Selecting among crystals of space group P-3m1 that contain oxygen by their density

Which of 13 crystals of space group P-3m1 that contain oxygen has a density of 6.922 g/cm³, within 0.100 g/cm³? The density was calculated for one candidate at a time with PBEsol in VASP. The known mean atomic masses of the candidates are as follows.

| candidate | mean atomic mass (u) |
|---|---|
| ZnCu5O6 | 39.9 |
| ScGaIn2O6 | 44.0 |
| Li2AlGaO4 | 21.8 |
| CdNi2SiO6 | 35.4 |
| LuIn2BiO6 | 71.0 |
| MoTe2O9 | 41.3 |
| La2O3 | 65.2 |
| Ba3ZrHf2O9 | 66.9 |
| GaInAg2O4 | 58.0 |
| BaSr2Ti3O9 | 40.0 |
| Sc2O3 | 27.6 |
| Mn2FeO3 | 35.6 |
| Ba3HfTi2O9 | 55.3 |

Among crystals of space group P-3m1 that contain oxygen, a higher mean atomic mass has in earlier results mostly gone together with a higher density, and the search makes use of this.

The value obtained for BaSr2Ti3O9, the starting candidate, is 5.506 g/cm³.

The next candidate is Ba3HfTi2O9, selected for its higher mean atomic mass of 55.3 u, since the previous value was too low. Its result is 6.978 g/cm³.

This is the crystal that was looked for, and the search concludes after two runs.